This search targets a density of 4.100 g/cm³ (within 0.010 g/cm³) for ZnS (zinc blende) by varying the pressure. All runs use AM05 in SIESTA. The settings available to me were 0, 1.5, 3 and 4.5 GPa, and I have no results in between.

I begin at 1.5 GPa, where I find 4.191 g/cm³.

At this point my result was too high. It is known that pressure raises the density, so the next setting I chose was 0 GPa, and it yielded 4.103 g/cm³. With 4.103 g/cm³ at 0 GPa, the target of 4.100 g/cm³ is reached after two runs.